## Screening crystals of space group C2 for a required formation energy

The task is to find which of 16 crystals of space group C2 has a formation energy of -0.5925 eV/atom, within 0.0900 eV/atom. The formation energy is computed with LDA in SIESTA, one candidate at a time.

From earlier calculations, the mean nearest-neighbour distance of each candidate is already known:

| candidate | mean nearest-neighbour distance (Å) |
|---|---|
| Cd2Sn2AsP3 | 2.531 |
| ScInSi2O7 | 1.710 |
| AlIn3As2P2 | 2.452 |
| Zn2Cd4Te3S3 | 2.492 |
| Ta3Nb3PN5 | 2.190 |
| YScN2 | 2.258 |
| YInGe2O7 | 1.835 |
| Ga2In8As8PN | 2.461 |
| Li2Ga2TeS3 | 2.349 |
| WC3O8 | 1.432 |
| Al2Cu2TeS3 | 2.298 |
| AgMoP2Se6 | 2.327 |
| Zn2Cd4TeS5 | 2.418 |
| Te8Se | 2.881 |
| MgZnSi2Sb2As2 | 2.470 |
| LiAg3Pt2H4 | 1.786 |

Earlier results for crystals of space group C2 show that those with a larger mean nearest-neighbour distance mostly have a higher formation energy. We use this to guide the choice of the next candidate.

1. The calculation for Li2Ga2TeS3, our first candidate, returns -1.0026 eV/atom.
2. That is below the target, so the next candidate should have a larger mean nearest-neighbour distance: Zn2Cd4Te3S3, whose mean nearest-neighbour distance is 2.492 Å. It gives -0.4663 eV/atom.
3. The last two results, joined by a straight line, indicate a mean nearest-neighbour distance of about 2.458 Å. The next candidate is therefore Ga2In8As8PN, whose mean nearest-neighbour distance of 2.461 Å is closest, and the calculation gives -0.1968 eV/atom.
4. With Ga2In8As8PN, the value moved further from the target, which the rule of thumb did not predict. Mean nearest-neighbour distance alone is not enough, so we keep searching. To bring the value down toward the target, we try a smaller mean nearest-neighbour distance. Zn2Cd4TeS5, at 2.418 Å, gives -0.6541 eV/atom.

That result is within the tolerance, so this crystal is the one sought.